The aim is to find, among 12 crystals of two elements, one with a minimum direct gap of 6.497 eV, within 0.200 eV. Candidates are calculated one after another with PBE+D3(BJ) in GPAW 26.7.0. Before these calculations, the structures had been relaxed with PBE.

The table below gives the mean atomic mass of each candidate, known in advance.

| candidate | structure | mean atomic mass (u) |
|---|---|---|
| SiO2 | Fd-3m | 20.03 |
| BaI2 | Pnma | 130.38 |
| InP | wurtzite | 72.90 |
| CdS | zinc blende | 72.23 |
| SrTe | rock salt | 107.61 |
| Zn3P2 | P4_2/nmc | 51.62 |
| CdTe | wurtzite | 120.00 |
| CO2 | C222_1 | 14.67 |
| Ge3N4 | P31c | 39.13 |
| ZnO | P4_2/mnm | 40.69 |
| GaP | wurtzite | 50.35 |
| SiO2 | C222_1 | 20.03 |

Earlier results for crystals of two elements show that those with a higher mean atomic mass mostly have a smaller minimum direct gap. This guides the choice of the next candidate.

1. The search starts with GaP, which gives 1.331 eV.
2. The result is below the target. A crystal with a lower mean atomic mass is next, CO2 at 14.67 u, and it gives 6.935 eV.
3. That is too high, so the next candidate has a higher mean atomic mass: SiO2 (Fd-3m), with 20.03 u. It gives 6.367 eV.

This crystal is the one that was looked for, and the search ends after three runs.